At which strain along [001] under uniaxial stress does the maximum zone-centre phonon frequency without LO shift of BN (zinc blende) come to 1040.62 cm⁻¹, within 1.00 cm⁻¹? Calculations with PBEsol in the unnamed plane-wave code answer the question. The data set contains runs at -1, 0, +1 and +2 % only.

We start at 0 % and obtain 1046.27 cm⁻¹.

Since the value is too high and one run gives no direction, the next run goes to +2 %. It returns 1033.68 cm⁻¹.

The last two runs, joined by a straight line, point to about +0.9 %. The closest available setting, +1 %, gives 1040.37 cm⁻¹.

This value falls within the tolerance of the target, so the search ends here after three runs.